Using PBE in ABINIT, we searched for the pressure that brings the lattice parameter c of Mg2TiSiO6 (R3) to 13.61 Å, with a tolerance of 0.01 Å. Our runs are restricted to 0, 3, 6 and 9 GPa, which means any answer must come from among these points.

We began at 0 GPa and obtained 13.71 Å.

Since pressure usually shortens the lattice parameters, and the value found so far was too high, the search shifted to 6 GPa, where the result was 13.51 Å.

A linear estimate from the latest two points places the target at roughly 3.0 GPa, and the run at the nearest setting, 3 GPa, returned 13.61 Å.

The result matches the target of 13.61 Å within the tolerance, and with three runs made the search was finished.